The target is a density of 6.810 g/cm³ for SnPbTeS (P4/mmm), with a tolerance of 0.020 g/cm³. Runs with r2SCAN in VASP are made at different values of the pressure until it is met. Calculations are available only at 0, 1, 2 and 3 GPa.

The search begins at 0 GPa, which yields 6.684 g/cm³.

Because pressure raises the density, the search can respond to a value that is too low in a definite way. It continues with 2 GPa. That run gives 6.945 g/cm³.

Fitting a straight line through the last two runs suggests about 1.0 GPa. At 1 GPa, the nearest available setting, the value is 6.819 g/cm³.

This meets the target of 6.810 g/cm³ within the tolerance. Three runs were needed in total.